## Screening crystals of two elements for a target minimum direct gap

Which of 9 crystals of two elements has a minimum direct gap of 4.02 eV, within 0.20 eV? We calculate the minimum direct gap one candidate at a time with LDA in GPAW.

The candidates and their volumes per atom, known from earlier calculations, are listed below.

| candidate | structure | volume per atom (Å³) |
|---|---|---|
| AgBr | wurtzite | 27.6 |
| AgI | rock salt | 25.9 |
| PdP2 | Pa-3 | 15.1 |
| HfO2 | P2_1/c | 11.1 |
| BN | P-6m2 | 8.6 |
| Cu2Se | Pn-3m | 21.9 |
| Si3Ge | P-3m1 | 20.3 |
| SiO2 | rutile | 7.8 |
| BeO | zinc blende | 6.8 |

The choice of candidates was guided by earlier results for crystals of two elements, in which a larger volume per atom mostly came with a smaller minimum direct gap.

1. For the first candidate, AgBr, the calculation gives 0.69 eV.
2. The value falls short of the target, so the next candidate has a smaller volume per atom. This is PdP2, with 15.1 Å³, and it gives 0.85 eV.
3. To raise the result, we choose a crystal with a smaller volume per atom, BeO at 6.8 Å³, which gives 7.68 eV.
4. A straight line through the last two results puts the target at a volume per atom of about 11.2 Å³. Of the remaining candidates, HfO2 comes closest (11.1 Å³), and it gives 4.01 eV.

Its value matches the target of 4.02 eV within the tolerance, so this crystal is the one the search was looking for.